Problem: determine the biaxial strain in the (0001) plane that gives ZnCdSe2 (R3m) a mean nearest-neighbour distance of 2.5198 Å ± 0.0020 Å. Method: Stillinger-Weber, as run in LAMMPS 22 Jul 2025. Only the settings 0, +1.5, +3 and +4.5 % can be computed.

The search starts at +3 %. The result there is 2.5151 Å. Result so far: too low. Physical basis for the next step: stretching a crystal usually moves its atoms apart. Next setting: +4.5 %, giving 2.5228 Å. The search ends without a match. Between the neighbouring settings +3 % and +4.5 % the result passes the target of 2.5198 Å, yet both results lie outside the tolerance. +4.5 % comes closest, at 2.5228 Å. Linear interpolation puts the target at about +3.9 %.